### Films that contain antimony with a prescribed ionisation energy

Among 14 films that contain antimony, one with an ionisation energy of 3.373 eV, within 0.070 eV, is sought. Candidates are calculated one at a time with PBE in GPAW 26.7.0.

The band gap of each candidate, known from earlier calculations, is listed below.

| candidate | crystal structure | film | band gap (eV) |
|---|---|---|---|
| Al2SbAs(100) | P-4m2 | 10.6 Å | 0.487 |
| Ga5SbAs4(010) | Cm | 8.3 Å | 1.075 |
| Al3Ga2InSb6(100) | C2 | 20.0 Å | 0.620 |
| K2Sn2SbAs(11-20) | P3m1 | 8.7 Å | 0.666 |
| Na3Li3Sb2(11-20) | P3m1 | 10.1 Å | 0.690 |
| AlGaIn2Sb4(010) | Cm | 9.1 Å | 0.798 |
| Al4Bi2SbP(11-20) | P3m1 | 4.3 Å | 1.561 |
| In2SbAs(11-20) | R3m | 4.5 Å | 1.249 |
| Li2NbSbO6(11-20) | R-3 | 10.4 Å | 1.988 |
| Al2InSb3(11-20) | P3m1 | 4.5 Å | 1.336 |
| AlGaSbAs(11-20) | R3m | 6.4 Å | 0.189 |
| In2Sb2Te5Se(010) | Cm | 8.5 Å | 1.232 |
| InSb3Te4Se2(010) | Cm | 4.2 Å | 1.386 |
| LiSbSe2(010) | Cm | 11.4 Å | 0.653 |

In films that contain antimony, as earlier results show, the ionisation energy mostly rises with the band gap, being higher where the band gap is larger, and the choice follows this.

1. The calculation for K2Sn2SbAs(11-20), taken first, yields 2.532 eV.
2. The result is too low, which points to a larger band gap. The next candidate is therefore Ga5SbAs4(010), with a band gap of 1.075 eV, and it gives 4.881 eV.
3. The last two results, joined by a straight line, point to a band gap of about 0.812 eV. Of the remaining crystals, AlGaIn2Sb4(010), with 0.798 eV, is closest and gives 4.661 eV.
4. Too high. Moving to a smaller band gap, the next candidate is Na3Li3Sb2(11-20) (0.690 eV), which gives 3.350 eV.

This crystal is therefore the one sought, found after four runs.